### Finding the biaxial strain in the (0001) plane at which NaLiS2 (P6_3/mmc) reaches a target mean nearest-neighbour distance

Question: what biaxial strain in the (0001) plane gives NaLiS2 (P6_3/mmc) a mean nearest-neighbour distance of 2.437 Å, within 0.003 Å? The runs below use PBEsol as implemented in VASP 6.6.1. I can run calculations only at the following settings: -3, -1.5, 0, +1.5 and +3 %.

At 0 %, the result is 2.423 Å. Result so far: too low. It is known that stretching a crystal usually moves its atoms apart, which points to +1.5 %. That run gives 2.437 Å. This meets the target within the tolerance, which ends the search after two runs.